Adjusting the biaxial strain in the (100) plane to obtain a given mean nearest-neighbour distance in AlGa5In2N8 (Cm)

The aim here is to find the biaxial strain in the (100) plane that gives AlGa5In2N8 (Cm) a mean nearest-neighbour distance of 1.9773 Å within 0.0010 Å. All calculations were done with PBEsol in VASP. Only 0, +1.5, +3 and +4.5 % can be used as settings.

Starting at 0 %, I obtain 1.9510 Å. At this point the result was too low. It is known that stretching a crystal usually moves its atoms apart, so the next run used +3 % and gave 1.9692 Å. A linear estimate from the last two points gives about +4.3 %, so I chose the nearest available setting, +4.5 %. This yields 1.9773 Å. The value is within the tolerance, so the search was complete after three runs.